**Density of states near the Fermi level across films that contain titanium: a screening study**

The question is which of 13 films that contain titanium has a density of states near the Fermi level of 0.729 states/eV per atom, within 0.030 states/eV per atom. The density of states near the Fermi level is calculated for one candidate at a time with PBE in GPAW.

The table below lists the mean nearest-neighbour distance for each candidate, taken from earlier calculations.

```
candidate         crystal structure                     film  mean nearest-neighbour distance (Å)
TiAl2(100)                     Cmmm                    3.9 Å                                2.779
Ti9Mo2(10-10)                     –  14 Å, Mo at the surface                                2.589
Ti2Ni(111)             antifluorite                   16.9 Å                                2.521
TiTaSi4(010)                 P2_1/m                    5.4 Å                                2.493
TiPdSi2(100)                 Pmn2_1                    3.9 Å                                2.487
TiPtSi2(010)                      –   7 Å, Ti at the surface                                2.460
TiWSi2(010)                   P-6m2                    5.9 Å                                2.508
Ti2Pt2Si3Ge(010)                  –   9 Å, Ge at the surface                                2.443
TiAl(11-20)                 WC type                    8.6 Å                                2.742
TiTa4WC6(010)                  C2/m                    9.4 Å                                2.144
TiAl4Cu(100)                 P4/nmm                    8.0 Å                                2.527
TiRuO4(100)                    Cmmm                    6.5 Å                                1.888
Ti3Al10Ag2(100)                   –  11 Å, Ag at the surface                                2.680
```

The choice draws on earlier results for films that contain titanium: those with a larger mean nearest-neighbour distance mostly show a higher density of states near the Fermi level.

The search opens with TiTa4WC6(010), which gives 0.388 states/eV per atom.

Since the result is below the target, the next candidate has a larger mean nearest-neighbour distance. The choice is Ti2Pt2Si3Ge(010) (2.443 Å), which gives 0.606 states/eV per atom.

A straight line through the last two results puts the target at a mean nearest-neighbour distance of about 2.612 Å. Of those left, Ti9Mo2(10-10) comes nearest (2.589 Å), and it gives 1.312 states/eV per atom.

Linear estimation from the last two results suggests a mean nearest-neighbour distance of about 2.468 Å. With 2.460 Å, TiPtSi2(010) is the nearest candidate left. It yields 0.708 states/eV per atom.

Thus the crystal being looked for is found after four runs.